# The minimum direct gap across crystals that contain cadmium: a search for one value

Using SCAN in GPAW 26.7.0, we calculate the minimum direct gap of 11 crystals that contain cadmium one at a time until one reaches 1.63 eV, within 0.05 eV. All structures here are relaxed beforehand with PBEsol.

The mean atomic mass is known for all candidates. The table collects it.

| candidate | structure | mean atomic mass (u) |
|---|---|---|
| CdS | wurtzite | 72 |
| Be2CdS3 | I-4m2 | 38 |
| Cd2SeS | R3m | 84 |
| MgCd2Te3 | I-4m2 | 105 |
| CdTe | wurtzite | 120 |
| Zn2CdTe3 | C222 | 104 |
| ZnCdSn2O6 | R3 | 51 |
| MgCdSn2O6 | R3 | 47 |
| Cd2SeS | P3m1 | 84 |
| CdPb2Te3 | C2 | 152 |
| Be2CdTe3 | C222 | 86 |

Earlier results for crystals that contain cadmium show that those with a higher mean atomic mass mostly have a smaller minimum direct gap. We use this to guide the choice. We start with CdPb2Te3, whose minimum direct gap comes out at 1.17 eV. Too low. A lower mean atomic mass should help, so we try MgCd2Te3 (105 u) and get 1.61 eV. That value matches the target, 1.63 eV, and the search ends after two runs.